At which biaxial strain in the (100) plane does Cr2AlB2 (Cmmm) reach an in-plane stress of −2.77 GPa, within 0.30 GPa? This is determined by calculations with PET-OMat-S in UPET 0.3.1. The data set contains runs at -1, -0.5, +0.5 and +1 % and at no other settings.

The search starts at +0.5 %, which gives 1.90 GPa. Value so far: too high. Physically, more stretching needs more tensile stress. The search therefore moves to −1 %, with the result −2.82 GPa. The result matches −2.77 GPa within the tolerance. The search ends after two runs.